The biaxial strain in the (001) plane is sought at which CaMoO4 (I4_1/a) has a volume per atom of 12.35 Å³ within 0.03 Å³. Each run is an LDA calculation in SIESTA. The accessible settings are limited to -2, -1, 0, +1 and +2 %.

The first run, at 0 %, gives 12.21 Å³. The current value is too low. It is known that stretching a crystal usually gives it more volume, so the search moves to +1 % and obtains 12.36 Å³.

The target 12.35 Å³ is met within the tolerance, which ends the search after two runs. Between the runs, interpolation gives 12.35 Å³ at about +0.93 %.